Finding a crystal with a chosen density among crystals of space group Cm

We want to find, among 10 crystals of space group Cm, a crystal with a density of 3.263 g/cm³, allowing 0.200 g/cm³ either way. The density is calculated one candidate after another with PBEsol in Quantum ESPRESSO 7.5.

We begin with the mean atomic mass, already known for each candidate and collected in the table.

\begin{tabular}{lr}
\hline
candidate & mean atomic mass (u) \\
\hline
Al2In3BN6 & 41.1 \\
Al7As2P3N2 & 32.8 \\
MgCdS2 & 50.2 \\
Ga2Se2S & 65.9 \\
Ta3Nb3AsP5 & 87.6 \\
Ta3Nb2C5 & 78.9 \\
Zn4TeSe3 & 78.3 \\
CdHg3Te4 & 153.1 \\
Sc3B5N8 & 18.8 \\
Nb3SbO10 & 40.0 \\
\hline
\end{tabular}

To guide the choice, we use what earlier results for crystals of space group Cm show, namely that a higher mean atomic mass usually comes with a higher density.

The first candidate is MgCdS2, and its density comes out as 3.530 g/cm³. The value lies above the target, so the next candidate should have a lower mean atomic mass. We take Al2In3BN6, with 41.1 u, and obtain 5.703 g/cm³. With Al2In3BN6 the value moved the wrong way, which shows that the mean atomic mass is not the only thing that matters. We carry on. Since the result is too high, we choose Sc3B5N8, whose mean atomic mass of 18.8 u is lower. The calculation gives 3.350 g/cm³. This is the crystal we were looking for, and it took three runs to find it.